Screening crystals that contain arsenic by effective hole mass

Among 11 crystals that contain arsenic, the task is to find one with an effective hole mass of 0.173 mₑ, within 0.020 mₑ. Candidates were run with PBE in Quantum ESPRESSO, one by one. Previous calculations already provide the band gap for all candidates. They are collected in the table.

```
candidate	structure	band gap (eV)
Ga2InAsP2	P3m1	0.4
Al4AsP3	P-43m	1.3
Al2Ga5As5P2	R3m	0.7
Al2GaAsP2	Cm	1.6
Y2Mg3As4	P-43m	1.3
Li2Pt4BiAsO8	P4mm	0.5
MgSiAs2	Pna2_1	1.4
LiZnAs	half-Heusler	0.5
Ga5AsP4	I-4m2	1.2
Al2GaSbAs2	I-4m2	0.8
TaPbAsO6	P312	1.5
```

Within crystals that contain arsenic, the band gap and the effective hole mass have mostly risen together in earlier results: a larger band gap, a larger effective hole mass. That helps decide where to look. First in line is Al2GaSbAs2. Its effective hole mass is 0.135 mₑ. That is too low, so a crystal with a larger band gap comes next: Ga5AsP4, with a band gap of 1.2 eV. It gives 0.172 mₑ. This crystal meets the target of 0.173 mₑ and is the one we wanted. The search took two runs.